We look for the biaxial strain in the (001) plane at which SiC (zinc blende) has a band gap of 1.74 eV, within 0.05 eV, and run G0W0@PBE calculations in ABINIT to find it. The crystal structures come from an earlier relaxation with PBEsol. The data set contains runs at 0, +1.5, +3 and +4.5 % only.

The first run, at +1.5 %, gives 1.87 eV.

The value lies above the target. A single run cannot tell the direction, so we try +4.5 % next and obtain 1.38 eV.

A linear estimate from the last two runs puts the target near +2.3 %. We run at +3 %, the closest setting available, and obtain 1.62 eV.

Between +1.5 % and +3 % the result passes the target of 1.74 eV, but both values stay outside the tolerance and no further setting is available. The best result is 1.62 eV, at +3 %. A straight line through the two results reaches the target at about +2.3 %.